Which strain along [010] under uniaxial stress gives TiAlBi2O6 (Amm2) a transverse strain of -0.299 %, within 0.060 %? This is determined with SevenNet-0 in SevenNet. Runs are possible only at the following settings: -2, -1, +1 and +2 %.

First run at -2 %: 0.573 %.

The current value is too high. It is known that a crystal that is stretched in one direction usually shrinks across it. The next setting is therefore -1 %, giving 0.286 %.

The last two runs, joined by a straight line, put the target at about +1.0 %. The run at +1 %, nearest available, gives -0.281 %.

This is within the tolerance. The search is complete after three runs.